## Control of the minimum optical phonon frequency of Si3N4 (P6_3/m) by biaxial strain in the (0001) plane

We sought the biaxial strain in the (0001) plane at which the minimum optical phonon frequency of Si3N4 (P6_3/m) reaches 173.45 cm⁻¹, within 2.00 cm⁻¹, using PBEsol calculations in VASP. Runs can be performed at -2.4, -1.2, 0, +1.2 and +2.4 %, and at no other setting.

We started at +1.2 % and obtained 181.62 cm⁻¹.

The result exceeded the target. A second run at 0 % was needed to see which way to move, and it gave 174.39 cm⁻¹. This lies within the tolerance of the target value. No further runs are needed.